Using tblite 0.8.0 with GFN1-xTB, we search for the biaxial strain in the (0001) plane that gives BN (wurtzite) a band gap of 9.53 eV, accepting any result within 0.02 eV of this value. Runs are available at 0, +0.5, +1 and +1.5 % and at no other setting.

The first run, at 0 %, gives 9.66 eV. The extreme setting used in the first run produced a value that was too high, which leaves only one side of the range open. The run with +1 % follows and gives 9.42 eV. Drawing a straight line through the two most recent results, we estimate that the target is reached near +0.54 %. We therefore run at +0.5 %, the closest available setting, and obtain 9.54 eV. With 9.54 eV at +0.5 %, the target of 9.53 eV is met, and the search ends after three runs.